Screening crystals of space group P2_1/c by minimum direct gap

Among 9 crystals of space group P2_1/c, one with a minimum direct gap of 0.98 eV, within 0.20 eV, is wanted. The calculations are done with PBE in GPAW, candidate by candidate. Note the two steps: the structures were relaxed with PBEsol, and the properties were calculated afterwards with a different method. For every candidate, the mean atomic mass is already known. It is given in the following table.

| candidate | mean atomic mass (u) |
|---|---|
| PtI2 | 150 |
| SiGeO4 | 27 |
| CsHSO4 | 33 |
| RbHSO4 | 26 |
| HfSnO4 | 60 |
| KHSO4 | 19 |
| SrSc2ZrO6 | 36 |
| PbTe2O6 | 62 |
| LiBO2 | 12 |

The choice of candidate is guided by earlier results for crystals of space group P2_1/c, in which a higher mean atomic mass mostly came with a smaller minimum direct gap.

We begin with RbHSO4. Its minimum direct gap comes out as 5.75 eV. The value lies above the target. We therefore choose a crystal with a higher mean atomic mass, namely PtI2 (150 u), which gives 1.01 eV. Since this is close enough to 0.98 eV, we have found the crystal and stop here after two runs.